Finding the biaxial strain in the (110) plane that gives WSi2 (I4/mmm) the wanted strain normal to the plane

For WSi2 (I4/mmm), which biaxial strain in the (110) plane gives a strain normal to the plane of −0.762 % within 0.100 %? Calculations with PBEsol in VASP answer this. We can run at -3, -1.5, +1.5 and +3 % and at no other setting.

At +3 %, the first calculation gives −1.003 %. It is known that a crystal that is stretched in a plane usually gets thinner across it. The value is too low, so +1.5 % is the next setting. It gives −0.505 %. The target −0.762 % sits between the results for +1.5 % and +3 %. These settings are neighbours, and no setting lies between them. Neither result is within the tolerance. Best result: −1.003 %, from +3 %. Estimated crossing point on a straight line: about +2.3 %.